## Finding the biaxial strain in the (0001) plane at which Y2Sc3N5 (R-3m) reaches a target density

Our aim is to find the biaxial strain in the (0001) plane at which Y2Sc3N5 (R-3m) has a density of 5.164 g/cm³, within 0.006 g/cm³. To this end we carry out a series of LDA calculations in VASP. Here the choice is limited: a run can be performed at -0.5, 0, +0.5 and +1 %, and at no other setting.

At 0 %, the first calculation gives a value of 5.240 g/cm³.
So far the result is too high. Physics tells us that stretching a crystal usually lowers its density, and following that hint we move to +0.5 %, where the value comes out at 5.201 g/cm³.
A linear estimate from the last two runs places the target near +0.97 %. The nearest setting we can use is +1 %, and there the calculation gives 5.163 g/cm³.
This meets the target of 5.164 g/cm³ within the tolerance, which brings the search to an end.

It is helpful to see the whole sequence at once, so the table below gives each run described above in the order in which it was carried out.

```
strain (%),density (g/cm³)
0,5.240
0.5,5.201
1,5.163
```